This entry seeks a crystal with a band gap of 1.271 eV, within 0.100 eV, among 13 crystals that contain beryllium. Each candidate is calculated in turn with PBE, using VASP. The table below lists the mean nearest-neighbour distance for each candidate, taken from earlier calculations.

| candidate | structure | mean nearest-neighbour distance (Å) |
|---|---|---|
| Zn2Be | Amm2 | 2.5222 |
| Li2Be2SiS | P4mm | 2.3757 |
| Mg2BeSeS2 | P3m1 | 2.3120 |
| Be5CdO6 | Cm | 1.6782 |
| BeCd2Hg2Te5 | R3m | 2.7450 |
| BeCd2SeS2 | Imm2 | 2.3945 |
| Mn2BeSeS2 | P3m1 | 2.2889 |
| Be4CdAu3 | R3 | 2.4575 |
| Zn3Be2SeS4 | R3m | 2.2225 |
| Be3HgSeS3 | P3m1 | 2.1858 |
| Be4TeO7 | F-43m | 1.6661 |
| Be3Cd2TeS4 | R3m | 2.2545 |
| ZnBeS2 | P-4m2 | 2.1936 |

Within crystals that contain beryllium, earlier work shows that a smaller band gap is mostly found together with a larger mean nearest-neighbour distance, and candidates are chosen accordingly.

The search begins with BeCd2Hg2Te5, which gives 0.000 eV. The result falls short of the target. The next candidate is therefore BeCd2SeS2, whose mean nearest-neighbour distance is smaller at 2.3945 Å, and it yields 1.202 eV. As the value meets the target of 1.271 eV within the tolerance, the search ends with this crystal.